**Finding the share of Ge replaced by Sn that gives SiGe3 (P-4m2) its wanted volume per atom**

For SiGe3 (P-4m2), we search for the share of Ge replaced by Sn that brings the volume per atom to 27.427 Å³, within 0.500 Å³. Each run uses PET-OMat-S in UPET. The available runs use 0, 33.3, 50, 83.3 and 100 %, and nothing lies in between.

The first run, at 0 %, gives 22.867 Å³.

The search starts at the end of the available range, but the value there is too low. As a result, every remaining candidate lies on one side, and 50 % comes next. It yields 27.354 Å³.

That is close enough to the target of 27.427 Å³, and the search ends here.